The question is which pressure brings the density of SrS (rock salt) to 3.96 g/cm³, within 0.02 g/cm³. Calculations with PBEsol in VASP 6.6.1 answer it. Runs are possible only at 0, 2, 4, 6 and 8 GPa.

The search starts at 0 GPa. The result is 3.72 g/cm³. The value so far is too low. It is known that pressure raises the density. This points to 4 GPa. The run there gave 3.97 g/cm³. This is within the tolerance. The search ends. By interpolation, the setting for exactly 3.96 g/cm³ is about 3.84 GPa.